The 15 candidates are crystals that contain ruthenium, and the aim is a mean nearest-neighbour distance of 2.40 Å within 0.02 Å. Calculations use RPBE in SIESTA 5.4.2, one candidate per run.

The candidates, with their known mean atomic mass:

\begin{tabular}{lrr}
\hline
candidate & structure & mean atomic mass (u) \\
\hline
Al2NiRu & P4/mmm & 53.43 \\
CoIrRuW & Pmmm & 134.02 \\
AgRu & WC type & 104.47 \\
NiRu2 & fluorite & 86.94 \\
RhRu & R-3m & 101.99 \\
TaRhRu2 & P4/mmm & 121.50 \\
RuMo & P4/mmm & 98.51 \\
NiPtRuSi6 & Imm2 & 58.15 \\
TiRu & CsCl type & 74.47 \\
NiPtRu2 & P4/mmm & 113.98 \\
Ni3RuSi8 & Cmmm & 41.82 \\
Ni3RuSn4 & R3 & 94.00 \\
FeNiRuSi6 & Imm2 & 42.68 \\
TiAlRu2 & Heusler & 69.25 \\
Ru2BSb & P2\_1 & 83.68 \\
\hline
\end{tabular}

Previous results for crystals that contain ruthenium indicate that a higher mean atomic mass mostly comes with a larger mean nearest-neighbour distance. Candidates were chosen with this in mind. The first candidate is Ni3RuSn4, with a mean nearest-neighbour distance of 2.69 Å. To bring the result down, Ni3RuSi8 is calculated next, with a lower mean atomic mass of 41.82 u. It gives 2.39 Å. With this, a crystal matching the target of 2.40 Å is identified. The search ends here.